Target: mean nearest-neighbour distance of 2.1990 Å ± 0.0400 Å among 11 crystals of space group F-43m. Candidates are calculated one by one with r2SCAN in VASP.

Already available for all candidates is the mean atomic mass:

```
candidate   mean atomic mass (u)
CsClO4                      38.7
LaTiAlSnO6                  42.8
NaClO4                      20.4
Li2InNi                     46.8
MgZnGa4O8                   35.5
SrCaHfNbO6                  49.5
CsRbPdBr6                   89.4
CsKInAgBr6                  87.4
CsLaTaFeO6                  60.5
BaMgHfTiO6                  48.4
Cu2AgSn                     88.4
```

In earlier results for crystals of space group F-43m, mean atomic mass and mean nearest-neighbour distance mostly rise together: a higher mean atomic mass goes with a larger mean nearest-neighbour distance. The next candidate is chosen on that basis.

1. First candidate: BaMgHfTiO6, mean nearest-neighbour distance 2.1432 Å.
2. Below target. Next is SrCaHfNbO6, with a higher mean atomic mass of 49.5 u: 2.1815 Å.

This crystal meets the target within the tolerance. The search stops here.